Which of 12 crystals that contain oxygen reaches a band gap of 0.652 eV, within 0.100 eV? To answer this, I computed the band gap of one candidate at a time with RPBE in GPAW 26.7.0. The crystal structures were relaxed beforehand with PBE.

The table below gives the known mean atomic mass of every candidate.

```
candidate,structure,mean atomic mass (u)
ReMoO6,P4/mmm,47
ZrTiO4,Cmmm,34
YNbO4,P2_1,41
Ba3HfPb2O9,P4/mmm,77
AlIn3O6,R-3,47
MnH4Br2O2,C2/m,28
SiO2,P6_222,20
GeO2,rutile,35
GeSnO4,Cmmm,43
ZrSi2SnO8,Cm,33
Cu2Ag2SO,Cmm2,65
LuScO3,P2/m,54
```

For crystals that contain oxygen, previous results indicate that the band gap is mostly smaller when the mean atomic mass is higher. This guided my selection. The search opened with AlIn3O6, which yielded 1.643 eV. This is too high, so I turned to a crystal with a higher mean atomic mass: LuScO3, whose mean atomic mass is 54 u. It gave 3.663 eV. The result for LuScO3 moved away from the target, contrary to the rule of thumb, so the mean atomic mass is evidently not all that matters. I continued the search nonetheless. Since the result is above the target, the next candidate was Ba3HfPb2O9, with a higher mean atomic mass of 77 u. This gave 0.000 eV. With the result too low, I selected Cu2Ag2SO, which has a lower mean atomic mass of 65 u. It yielded 0.664 eV. This agrees with 0.652 eV within the tolerance, so no further candidates needed to be examined.